Calculations with PBEsol in GPAW 26.7.0 were run for ScAlO3 (C2/m) to find the biaxial strain in the (001) plane giving a mean nearest-neighbour distance of 1.8367 Å, within 0.0006 Å. The available settings were -1.6, -0.8, 0, +0.8 and +1.6 %, and no runs were made at other values.

The search began with a run at 0 % and a result of 1.8347 Å.

The value at that point was too low. Since stretching a crystal usually moves its atoms apart, the next run used +0.8 %, which gave 1.8379 Å.

No setting met the requirement. The neighbouring settings 0 % and +0.8 % gave results on either side of 1.8367 Å, and both were outside the tolerance. +0.8 % came closest, at 1.8379 Å, and linear interpolation placed the target at roughly +0.50 %.